Locating the biaxial strain in the (111) plane at which AlCo (CsCl type) reaches a set mean nearest-neighbour distance

The aim is to find the biaxial strain in the (111) plane at which AlCo (CsCl type) has a mean nearest-neighbour distance of 2.4376 Å, to within 0.0007 Å. Calculations use PET-MAD-S 1.6 in UPET 0.3.1. Calculations can be done at 0, +0.75, +1.5 and +2.25 % only, which sets the resolution of the answer.

The first run, at +1.5 %, gives 2.4330 Å. This is too low, and one run does not show which way to go. A second run at +0.75 % gives 2.4373 Å. The result is close enough to 2.4376 Å, and no further runs are needed.